Which of 8 crystals of space group P2_1 has a formation energy of -0.38 eV/atom, within 0.07 eV/atom? Formation energy is calculated for one candidate at a time with PBE in VASP. Each candidate is listed with its known mean atomic mass.

```
candidate,mean atomic mass (u)
NiRuGe2,76.3
AlCo2Bi,88.5
CrCoSi2,41.8
SnSiO4,35.1
Fe2SiGe,53.1
GePb3C2,119.7
MgZnSi2P4,33.7
TiSiN2O,24.0
```

The choice of the next candidate follows a trend seen in earlier results for crystals of space group P2_1: a higher mean atomic mass mostly comes with a higher formation energy.

1. The first candidate is AlCo2Bi. Its formation energy is 0.14 eV/atom.
2. Above target. A candidate with a lower mean atomic mass is taken: Fe2SiGe, mean atomic mass = 53.1 u, giving -0.27 eV/atom.
3. Linear estimate from the last two results: mean atomic mass ≈ 43.6 u. Nearest remaining candidate: CrCoSi2 (41.8 u), result -0.41 eV/atom.

With -0.41 eV/atom, CrCoSi2 meets the target of -0.38 eV/atom after three runs.